A crystal of specified effective hole mass from crystals of space group Imm2

Among 10 crystals of space group Imm2, one with an effective hole mass of 0.969 mₑ, within 0.040 mₑ, is sought. Candidates are calculated one at a time with PBEsol in the unnamed code. Earlier calculations give the following values of minimum direct gap for the candidates:

| candidate | minimum direct gap (eV) |
|---|---|
| Al5As4P | 1.30 |
| AlGa2SbP2 | 0.69 |
| Zn4CdTe4Se | 0.99 |
| Zn3Te2Se | 1.03 |
| Zn2GeO3 | 0.89 |
| AlGa2AsP2 | 1.66 |
| ZnSiO3 | 2.54 |
| Ga5AsP3N | 0.46 |
| SrSc2HfO6 | 3.89 |
| AlGaInP3 | 1.42 |

In earlier results for crystals of space group Imm2, the effective hole mass is mostly larger where the minimum direct gap is larger. Candidates are chosen accordingly.

1. Ga5AsP3N comes first and gives 0.150 mₑ.
2. To bring the value up, AlGa2AsP2 with a larger minimum direct gap (1.66 eV) is calculated next: 0.244 mₑ.
3. Too low, hence a larger minimum direct gap. SrSc2HfO6, at 3.89 eV, gives 1.160 mₑ.
4. Since the value is too high, the search moves to a smaller minimum direct gap: ZnSiO3 (2.54 eV), giving 0.973 mₑ.

This crystal meets the target 0.969 mₑ within the tolerance and ends the search after four runs.